At which pressure does the change in volume per atom of In2NiAg (P3m1) come to -14.0 %? The answer is found by calculations with r2SCAN in VASP. A deviation of up to 0.5 % is accepted. Calculations are restricted to the settings 4, 8, 12 and 16 GPa.

A first calculation is made at 12 GPa. It returns -11.5 %. The target is lower than this result. A second point is needed to find the direction. At 16 GPa, the value is -13.9 %. This meets the tolerance. The workflow ends the search.